To find a crystal with an elastic constant C33 of 199.26 GPa (tolerance 3.00 GPa) among 8 crystals that contain palladium, we calculated candidates individually with MACE-MPA-0 in MACE.

Values of the volume per atom from earlier calculations are available for all candidates and are collected in the table below.

| candidate | structure | volume per atom (Å³) |
|---|---|---|
| Fe2CoNi4Pd | P4/mmm | 11.851 |
| Fe3PdPt | P4mm | 13.611 |
| Sc2Al3Pd3 | P-4m2 | 16.604 |
| GaPd4Ge | P-6m2 | 15.242 |
| NiPd | P-3m1 | 13.380 |
| In3Pd8Bi | P-6m2 | 17.752 |
| AuPd2Sn | P-6m2 | 18.506 |
| ZnCo3Au3Pd | P4mm | 14.639 |

Earlier results for crystals that contain palladium show that those with a larger volume per atom mostly have a lower elastic constant C33, and this trend guided the choice of candidates.

1. Starting with Sc2Al3Pd3, we obtain an elastic constant C33 of 158.53 GPa.
2. Next, ZnCo3Au3Pd was chosen for its smaller volume per atom of 14.639 Å³, since the previous value was too low. It yields 195.30 GPa.
3. With the value below the target, we turned to Fe3PdPt, whose volume per atom is smaller at 13.611 Å³, giving 199.68 GPa.

Since its value matches the target of 199.26 GPa within the tolerance, this crystal is the one that was looked for.